At what strain along [11-20] under uniaxial stress does the transverse strain of GaAlP2 (P3m1) come to 0.375 %, within 0.040 %? Calculations with GFN1-xTB in tblite answer this. The available settings are limited to -1.5, -0.75, +0.75 and +1.5 %.

The first calculation is done at +1.5 %. It comes out at -0.370 %. Our current value is too low, and a crystal that is stretched in one direction usually shrinks across it. The search therefore moves to -0.75 %, which gives 0.183 %. The last two runs, joined by a straight line, put the target at roughly -1.53 %. At -1.5 %, the closest setting to that, the result is 0.364 %. The result falls within the tolerance, so the search is finished after three runs.